**Minimum direct gap as a selection criterion for films with (111) faces that contain chlorine**

Candidates are drawn from 8 films with (111) faces that contain chlorine, and for each in turn the minimum direct gap is calculated with r2SCAN in VASP. The aim is a value of 1.79 eV, within 0.10 eV. The table below lists the mean nearest-neighbour distance for each candidate, taken from earlier calculations.

```
candidate      crystal structure                              film  mean nearest-neighbour distance (Å)
Rb2PdCl6(111)              Fm-3m                             5.7 Å                               2.5666
CaCl2(111)              fluorite                            15.3 Å                               2.9021
Rb2SnCl6(111)              Fm-3m                            11.7 Å                               2.6818
Cs2SnCl6(111)              Fm-3m                            11.9 Å                               2.7201
Si3Cl(111)                     –  9 Å, H-capped, Cl at the surface                               2.2059
Rb2TeCl6(111)              Fm-3m                            12.2 Å                               2.7621
Cs2TeCl6(111)              Fm-3m                             6.0 Å                               2.7896
BaCl2(111)              fluorite                             8.4 Å                               3.1489
```

For films with (111) faces that contain chlorine, earlier calculations indicate that the minimum direct gap is mostly larger where the mean nearest-neighbour distance is larger. The selection of candidates follows this trend.

The first candidate is Cs2SnCl6(111), with a minimum direct gap of 3.37 eV.

The value lies above the target, so Rb2PdCl6(111), whose mean nearest-neighbour distance of 2.5666 Å is smaller, is calculated next, giving 1.80 eV.

As the value meets the target of 1.79 eV within the tolerance, the search ends with this crystal.